### Finding the share of Sb replaced by Bi that gives LaSb (rock salt) the wanted longitudinal speed of sound

Here the target is a longitudinal speed of sound of 3.932 km/s for LaSb (rock salt), within 0.030 km/s, and the quantity we vary is the share of Sb replaced by Bi. Calculations are done with PBEsol in VASP. Keep in mind that calculations are available only at 0, 25, 50, 75 and 100 %, so the answer has to be one of these settings.

We start at 25 % and obtain 3.743 km/s. The value is below the target. With only one point we cannot yet tell the direction, so we try 50 %, which gives 3.588 km/s. The direction was wrong. On the other side, at 0 %, we find 3.929 km/s. The target is met within the tolerance, and the search is complete.